At which strain along [001] under uniaxial stress does the volume per atom of ZnGeP2 (I-42d) come to 19.826 Å³, within 0.005 Å³? This is answered with calculations in GPAW 26.7.0, using WC. The only settings that can be computed are 0, +0.5, +1 and +1.5 %.

The first run is at 0 %. It gives 19.787 Å³. At this point the value is too low. The relevant fact is that stretching a crystal usually gives it more volume. This points to +0.5 % as the next setting. The run gives 19.823 Å³. That meets the target of 19.826 Å³. No further runs are needed.